# Finding a crystal of the desired volume per atom among crystals that contain antimony

Calculations with PBEsol+D3 in SIESTA were made one candidate at a time to find which of 13 crystals that contain antimony had a volume per atom of 25.762 Å³, with a tolerance of 0.600 Å³.

The mean atomic mass of each candidate was already known and is listed in the following table.

| candidate | mean atomic mass (u) |
|---|---|
| Sb4TeSe3S2 (Cm) | 92 |
| Ga6Sb2As3P (P1) | 76 |
| InSbTeSe2 (R3m) | 104 |
| Ga4Sb3As (I-42m) | 90 |
| GaInSb2 (P3m1) | 107 |
| GaInSb2 (R3m) | 107 |
| Al2In4SbAs3P2 (P1) | 77 |
| Ga4SbAs4P (Cm) | 73 |
| Cs2AgSbCl6 (Fm-3m) | 71 |
| BiSbTe3 (P3m1) | 143 |
| B4Sb3As (I-42m) | 60 |
| Ba2BiSbO6 (Fm-3m) | 70 |
| Al6SbAs3N2 (P3m1) | 45 |

Among crystals that contain antimony, a higher mean atomic mass had mostly gone with a larger volume per atom in earlier results. The choice of candidates followed this trend.

The first crystal calculated was BiSbTe3. Its volume per atom came out at 32.312 Å³. The result exceeded the target, and a candidate with a lower mean atomic mass was chosen, GaInSb2 (P3m1) at 107 u. This gave 31.473 Å³. The value lay above the target. The next candidate therefore had a lower mean atomic mass: Al2In4SbAs3P2, with 77 u, which gave 26.207 Å³. The calculation for Al2In4SbAs3P2 gave 26.207 Å³, which met the target. In all, three runs had been made.